We searched for the strain along [11-20] under uniaxial stress that brought the phonon-limited hole mobility at 300 K of AlN (wurtzite) to 72.19 cm²/(V s), to within 0.30 cm²/(V s), using PBEsol calculations in Quantum ESPRESSO. Mobilities combine HSE06 bands (VASP) with GGA electron–phonon couplings (Quantum ESPRESSO). Only a fixed set of settings was available for the simulations: -0.75, 0, +0.75 and +1.5 %.

The initial run was made at +1.5 % and gave 72.84 cm²/(V s). An extreme setting opened the search and produced a value above the target. The next step therefore went the only way left, to 0 %, where the result was 69.03 cm²/(V s). Since 0 % and +1.5 % bracketed the target, +0.75 % was tried next and gave 71.27 cm²/(V s). The target of 72.19 cm²/(V s) lay between the results for +0.75 % and +1.5 %, two neighbouring settings, but neither came within the tolerance. The closer of the two was +1.5 %, at 72.84 cm²/(V s). A straight line between the two results reached the target at about +1.19 %.